Calculations with r2SCAN, run in VASP, are used to find the biaxial strain in the (0001) plane that gives LaYH6O6 (P-6) a density of 4.16 g/cm³ within 0.01 g/cm³. Only the settings -2.4, -1.2, 0, +1.2 and +2.4 % are available for runs.

A first run is made at -2.4 %. It gives 4.31 g/cm³. As stretching a crystal usually lowers its density, and the present result is too high, the setting 0 % lies on the appropriate side. Its run gives 4.18 g/cm³. The last step went the right way but not far enough, so the next run is at +1.2 %. It gives 4.12 g/cm³. Result: no setting found. The target (4.16 g/cm³) lies between the values from 0 % and +1.2 %, two neighbouring settings, and both miss the tolerance. The closest value is 4.18 g/cm³, from 0 %. A linear estimate between them gives about +0.4 %.